The lattice parameter a of LaHO (P4/nmm) depends on the share of La replaced by Y, and the task is to find the setting at which it equals 7.6113 Å within 0.0200 Å. All calculations use MACE-MPA-0 in MACE. Only the settings 0, 37.5, 50, 87.5 and 100 % are available for the runs.

Starting at 37.5 %, the calculation returns 7.8881 Å. Because the result is too high and a single run cannot reveal the direction to take, a further calculation follows at 50 %. It gives 7.8043 Å. Drawing a straight line through the last two runs places the target near 79 %. The closest setting that can be used is 87.5 %, and there the result is 7.6077 Å. This is within the tolerance, and the search ends here after three runs.

The following table gathers the runs described above and gives them in the order in which they were done.

| share replaced (%) | a (Å) |
|---|---|
| 37.5 | 7.8881 |
| 50 | 7.8043 |
| 87.5 | 7.6077 |